Using PBE in GPAW, I searched for the strain along a shortest lattice vector under uniaxial stress at which the minimum direct gap of W3Se2S4 (single layer) equals 2.086 eV, within a tolerance of 0.020 eV. Before these calculations, the structures were relaxed with PBEsol. Please keep in mind that the runs are restricted to -3, -1.5, 0, +1.5 and +3 %.

At 0 %, the first calculation gave 1.920 eV. The result is too low, but a single run cannot indicate the direction. A second run at −1.5 % gave 2.001 eV. A linear estimate from the last two runs places the target at about −3.1 %. I ran the nearest available setting, −3 %, and obtained 2.095 eV. With this result the target is met within the tolerance, after three runs.